For ScTaO4 (Cmmm), the density depends on the biaxial strain in the (001) plane. Using MACE-MPA-0 in MACE, we search for the biaxial strain in the (001) plane that gives 6.701 g/cm³, within 0.020 g/cm³. Consider only -3.6, -2.4, -1.2 and 0 %, since runs at any other setting are not possible here.

A first calculation at -2.4 % gives 6.823 g/cm³.

The current result is too high. It is known that stretching a crystal usually lowers its density. The search therefore moves to 0 %, which gives 6.594 g/cm³.

From the last two runs, a linear estimate gives -1.1 %. The run at the nearest setting, -1.2 %, yields 6.708 g/cm³.

The value is accepted. In total, three runs were made.